Our task concerns Hf2CN (R-3m). We look for the strain along [0001] under uniaxial stress at which its density is 13.511 g/cm³, within 0.010 g/cm³. The calculations use LDA and run in VASP. Keep in mind that only a few settings are available. They are 0, +1, +2 and +3 %.

Let us start with 0 %. The result is 13.727 g/cm³.

The current value is too high. Here the physics helps, since stretching a crystal usually lowers its density. The next setting is therefore +2 %. It gives 13.581 g/cm³.

A straight line through the two latest points crosses the target at roughly +3.0 %. So we go to +3 %, the nearest setting. This gives 13.508 g/cm³.

This is within the tolerance. So the search stops here.